**Search among crystals of space group I-4m2 for a specified volume per atom**

The question is which of 13 crystals of space group I-4m2 has a volume per atom of 21.17 Å³, within 0.60 Å³. Candidates were calculated one after another with LAK using VASP. Known values of mean atomic mass for the candidates are given in the table.

<table>
<tr><th>candidate</th><th>mean atomic mass (u)</th></tr>
<tr><td>Al2BP3</td><td>26.3</td></tr>
<tr><td>Y2ScInN4</td><td>49.2</td></tr>
<tr><td>Ga5As2P3</td><td>59.1</td></tr>
<tr><td>NbGaO4</td><td>37.8</td></tr>
<tr><td>In5As2P3</td><td>81.7</td></tr>
<tr><td>Ga2In3P5</td><td>63.9</td></tr>
<tr><td>Ga2BP3</td><td>40.5</td></tr>
<tr><td>HfSi2SnO8</td><td>40.1</td></tr>
<tr><td>Al5As2P3</td><td>37.8</td></tr>
<tr><td>In2BP3</td><td>55.6</td></tr>
<tr><td>Ga2In3As5</td><td>85.9</td></tr>
<tr><td>In5As4P</td><td>90.5</td></tr>
<tr><td>Mg5SeS4</td><td>32.9</td></tr>
</table>

Among crystals of space group I-4m2, a higher mean atomic mass has been found in earlier results to go mostly with a larger volume per atom, and the choice of candidates was guided accordingly.

The calculation for Ga2In3As5, taken first, gave 27.51 Å³. Too high a result led to the choice of a crystal with a lower mean atomic mass, namely Ga2In3P5 (63.9 u), which yielded 24.35 Å³. Drawing a straight line through the last two results gives a mean atomic mass of about 41.8 u. Calculation of Ga2BP3, the nearest remaining candidate at 40.5 u, yielded 17.71 Å³. According to a linear estimate, a mean atomic mass of about 52.7 u is required. The nearest candidate left is In2BP3, at 55.6 u, which gave 21.14 Å³. The result matches the target of 21.17 Å³, and the search among the crystals was ended.